### Setting the strain normal to the plane of HfTiN2 (Pmmn) by adjusting the biaxial strain in the (001) plane

The aim is to find the biaxial strain in the (001) plane at which the strain normal to the plane of HfTiN2 (Pmmn) equals 1.04 % to within 0.10 %. I use PET-OMAD-S calculations carried out with UPET. I could only run calculations at -1.5, -0.75, +0.75 and +1.5 %, so the answer is restricted to these settings.

I begin at +1.5 %, where I find -1.05 %. At this point my result was too low. It is known that a crystal that is stretched in a plane usually gets thinner across it, so the next setting I chose was +0.75 %, and it yielded -0.53 %.

A straight line through the last two runs reaches the target at about -1.51 %. The nearest available setting is -1.5 %, which gives 1.08 %. The result agrees with 1.04 % within the tolerance, which concluded the search. In total I made three runs.